Tuning the volume per atom of Ga3In2N5 (R3m) by strain along [11-20] under uniaxial stress

Target: volume per atom of Ga3In2N5 (R3m) equal to 13.039 Å³ ± 0.004 Å³, varying the strain along [11-20] under uniaxial stress. Method: PBEsol, run in VASP. Calculations are available only at the following settings: -0.5, 0, +0.5 and +1 %.

Run 1: at 0 %, result 12.982 Å³. It is known that stretching a crystal usually gives it more volume. With the present value too low, the next run uses +1 % and gives 13.040 Å³. The result lies within the tolerance, so the search ends here.